Calculations with PBE+D3(BJ) in GPAW 26.7.0 determine the maximum gap near the Fermi level of 9 point defects in crystals that contain aluminium, one at a time, until one comes to 0.370 eV, within 0.070 eV. Earlier calculations provide the change in volume per atom of all candidates. They are listed here.

| candidate | crystal structure | defect | change in volume (%) |
|---|---|---|---|
| AlAsSe2S2 | P-4 | Sb-doped, cell of 24 atoms | 2.32 |
| Al4TeSeS2 | P3m1 | 25% Zn | -1.22 |
| AlHO2 | Cmc2_1 | 12.5% Si, +0.8% biaxial strain in the (010) plane | 3.12 |
| AlP | wurtzite | Se-doped, cell of 36 atoms | 0.55 |
| Al2Te3 | R3 | 25% Mg | -0.38 |
| Al2Ga6TeSe7 | P3m1 | 16.7% Si | -0.28 |
| Al2AsP | P-4m2 | S-doped, cell of 32 atoms | -1.27 |
| Al2Se2BrCl | Pmm2 | 6.25% Sb, −1.2% biaxial strain in the (001) plane | 0.96 |
| CrAlCl2O2 | Pmm2 | 25% N | 0.21 |

Among point defects in crystals that contain aluminium, a larger change in volume per atom has mostly gone with a larger maximum gap near the Fermi level in earlier results. The search uses this to pick the next candidate. The first candidate is Al4TeSeS2 with 25% Zn, with a maximum gap near the Fermi level of 0.223 eV. Too low, so the search moves to a larger change in volume per atom. Al2Te3 with 25% Mg, with -0.38 %, gives 0.405 eV. The search ends with Al2Te3 with 25% Mg: its value of 0.405 eV meets the target after two runs.